This section looks for a crystal among 13 films with (11-20) faces whose surface energy is 0.41 J/m², within 0.10 J/m². Candidates are calculated one after another with PBEsol in VASP. The table below lists the mean nearest-neighbour distance of each candidate, taken from earlier calculations.

<table>
<tr><th>candidate</th><th>crystal structure</th><th>film</th><th>mean nearest-neighbour distance (Å)</th></tr>
<tr><td>Al4GaSb4P(11-20)</td><td>R3m</td><td>8.5 Å</td><td>2.56</td></tr>
<tr><td>InAuSb2(11-20)</td><td>P3m1</td><td>6.4 Å</td><td>2.68</td></tr>
<tr><td>LiScS2(11-20)</td><td>P-6m2</td><td>4.3 Å</td><td>2.45</td></tr>
<tr><td>Ag3Au(11-20)</td><td>R-3m</td><td>8.6 Å</td><td>2.79</td></tr>
<tr><td>HgZnTe2(11-20)</td><td>R3m</td><td>4.4 Å</td><td>2.61</td></tr>
<tr><td>Al2O3(11-20)</td><td>R3m</td><td>7.5 Å</td><td>1.80</td></tr>
<tr><td>TaP(11-20)</td><td>WC type</td><td>9.9 Å</td><td>2.48</td></tr>
<tr><td>ZnCdSeS(11-20)</td><td>P3m1</td><td>4.0 Å</td><td>2.33</td></tr>
<tr><td>TaMoC2(11-20)</td><td>P-6m2</td><td>7.4 Å</td><td>2.10</td></tr>
<tr><td>ZrVWC2(11-20)</td><td>R3m</td><td>9.3 Å</td><td>2.06</td></tr>
<tr><td>Mg3ZnO4(11-20)</td><td>R-3m</td><td>4.5 Å</td><td>2.04</td></tr>
<tr><td>Zr2Hf2C3N(11-20)</td><td>R-3m</td><td>4.9 Å</td><td>2.23</td></tr>
<tr><td>AlGa4As3P2(11-20)</td><td>R3m</td><td>7.9 Å</td><td>2.38</td></tr>
</table>

Within films with (11-20) faces, earlier results point to a lower surface energy for those with a larger mean nearest-neighbour distance, in most cases. This serves as a guide in the search. First in line is Mg3ZnO4(11-20), with a surface energy of 2.25 J/m². With the result too high, LiScS2(11-20) follows, having a larger mean nearest-neighbour distance of 2.45 Å. It gives 0.42 J/m². That makes it the crystal sought, and the search stops after two runs.